At which share of As replaced by P does the Grüneisen parameter of ScAs (rock salt) reach 1.486, within 0.003? To answer this I ran calculations with PBEsol in VASP. Only the settings 0, 25, 50, 75 and 100 % can be run, and no values in between.

The starting point was 75 %, where the result was 1.464. This value is too low. As one run does not show which way to go, I tried 25 % next, which gave 1.493. With the target between the values at 25 % and 75 %, I chose 50 % in between. It gave 1.485. As this is within the tolerance, no further runs were needed. The search took three runs in total.